The aim is to find the biaxial strain in the (0001) plane that brings the band gap of GaInO3 (R-3) to 2.04 eV within 0.03 eV. We calculate this with revPBE+D3(BJ) in Quantum ESPRESSO 7.5. The calculations start from structures relaxed with PBEsol. We compute this quantity only at -2.4, -1.2, 0, +1.2 and +2.4 %.

At 0 %, the calculation yields 1.87 eV. This is too low, and a single run does not show which way to go, so we add a second run at +2.4 %, which gives 1.54 eV. From a linear estimate, the target lies at about −1.2 %. The nearest setting we can use is −1.2 %, and it yields 1.98 eV. We continue in the same direction to −2.4 %, because the last step did not go far enough, and obtain 2.06 eV. This result lies within the tolerance, and the search ends.

The complete set of runs, in the order we ran them, is as follows.

```
strain (%),band gap (eV)
0,1.87
2.4,1.54
-1.2,1.98
-2.4,2.06
```